One at a time, 10 crystals that contain lithium are calculated with LDA in VASP until one has a Young's modulus of 69 GPa, within 2 GPa. From earlier calculations, the candidates have the following values of mean nearest-neighbour distance.

\begin{tabular}{lrr}
\hline
candidate & structure & mean nearest-neighbour distance (Å) \\
\hline
Li5AlTeN2 & P4/mmm & 2.0578 \\
LiBS2 & P3m1 & 1.9464 \\
Li3Au & Fm-3m & 2.6418 \\
Li2S & antifluorite & 2.4129 \\
Li2SeO3 & Cc & 1.7886 \\
NaLi2As & Heusler & 2.7159 \\
Li2Te & antifluorite & 2.7590 \\
Li2O & antifluorite & 1.9500 \\
Li2SO3 & Cc & 1.6604 \\
LiCdN & half-Heusler & 2.2730 \\
\hline
\end{tabular}

Among crystals that contain lithium, a larger mean nearest-neighbour distance has mostly gone with a lower Young's modulus in earlier results. The search uses this as a guide, within crystals that contain lithium.

For Li2SO3, the first candidate, the Young's modulus is 84 GPa. Since the value is too high, Li2SeO3 is chosen for its larger mean nearest-neighbour distance of 1.7886 Å. Its result is 76 GPa. Linear estimate from the last two results: a mean nearest-neighbour distance of about 1.9008 Å. The closest remaining candidate is LiBS2, at 1.9464 Å. It gives 60 GPa. The search ended without a match. The results so far and the rule guiding the search put the mean nearest-neighbour distance of the wanted crystal between 1.7886 Å and 1.9464 Å. No untried candidate falls in that range. The closest result was that of Li2SeO3, at 76 GPa.